We want a crystal with a shear modulus of 179.64 GPa, give or take 6.00 GPa, from a set of 9 crystals that contain carbon. Each candidate gets its own MACE-MPA-0 calculation in MACE 0.3.16. We have the formation energy for all candidates from earlier calculations. They are listed here.

```
candidate   structure  formation energy (eV/atom)
Hf2AlC       P6_3/mmc                     -0.7438
Ge2PbC            R3m                      0.6727
SrNb3C6           R3m                      0.0860
Hf2Nb2MoC5       R-3m                     -0.5978
Rb4AuIrC4       P-3m1                      0.0282
Hf5CO4           R-3m                     -2.1775
HfTa2C3          Immm                     -0.8159
HfTa2SiC2       P-3m1                     -0.6150
Zr4SeC2S        P-6m2                     -1.2901
```

The choice is guided by earlier results for crystals that contain carbon. There, crystals with a higher formation energy mostly had a lower shear modulus.

For SrNb3C6, the first candidate, the calculation gives 53.43 GPa. The value falls short, so we pick HfTa2C3, with a lower formation energy of -0.8159 eV/atom. Its result is 231.19 GPa. Drawing a straight line through the last two results, the target should lie near a formation energy of -0.5544 eV/atom. The closest remaining candidate is Hf2Nb2MoC5 (-0.5978 eV/atom), which gave 175.56 GPa. This is the one. No further candidates are needed.